# Search over shear strain between [110] and [001] for a target band gap in ZnTe (zinc blende)

Calculations with r2SCAN in VASP were used to determine at which shear strain between [110] and [001] the band gap of ZnTe (zinc blende) comes to 1.800 eV, within 0.006 eV. Runs are available at 0, +1.12, +2.25 and +3.38 % and at no other settings, which means the setting in question can only be one of these.

A first calculation at +2.25 % yields 1.720 eV. As the result is too low and the direction of change is not yet known, the next run is placed at +1.12 %, which yields 1.760 eV. A straight line through the last two runs reaches the target at about 0.0 %, so the nearest available setting, 0 %, is taken next and gives 1.799 eV. That is close enough to 1.800 eV to fall within the tolerance, and no further runs were needed.

Taken together, the runs described above are summarized below in the order of their execution.

| strain (%) | band gap (eV) |
|---|---|
| 2.25 | 1.720 |
| 1.12 | 1.760 |
| 0 | 1.799 |